The aim was to find which of 12 crystals of space group R-3m that contain fluorine had a volume per atom of 11.7 Å³, within 0.3 Å³. The volume per atom was calculated with PET-MAD-S 1.6 in UPET 0.3.1 for one candidate at a time. The following table gives the mean atomic mass of each candidate, which was known before the search began.

| candidate | mean atomic mass (u) |
|---|---|
| BaCaF4 | 42 |
| BaSrCl2F2 | 56 |
| Ga2SbF | 70 |
| BaSnF6 | 46 |
| Sr2NF | 52 |
| Cu2PF | 44 |
| CaCdF4 | 38 |
| LiHF2 | 11 |
| NaHF2 | 15 |
| KHF2 | 20 |
| InOF | 50 |
| SrCdF4 | 46 |

Earlier work on crystals of space group R-3m that contain fluorine had shown a general tendency for a higher mean atomic mass to accompany a larger volume per atom, and the search followed this tendency.

Cu2PF was calculated first, and its volume per atom was found to be 12.4 Å³.

As the value exceeded the target, the next candidate was BaCaF4, whose mean atomic mass was lower at 42 u. The result was 16.6 Å³.

The outcome for BaCaF4 did not follow the rule of thumb, showing that the mean atomic mass was only a partial guide, and the search continued. To lower the result, a candidate with a lower mean atomic mass was selected, namely KHF2 (20 u). It gave 16.9 Å³.

For KHF2, the result moved in the wrong direction, so the mean atomic mass alone did not determine the outcome. Being too high, the result led to the choice of LiHF2, a crystal with a lower mean atomic mass of 11 u, which yielded 8.3 Å³.

A linear estimate based on the last two results gave a mean atomic mass of about 15 u. The candidate NaHF2, with 15 u, was closest and resulted in 11.7 Å³.

The crystal was therefore the one sought, and the search concluded.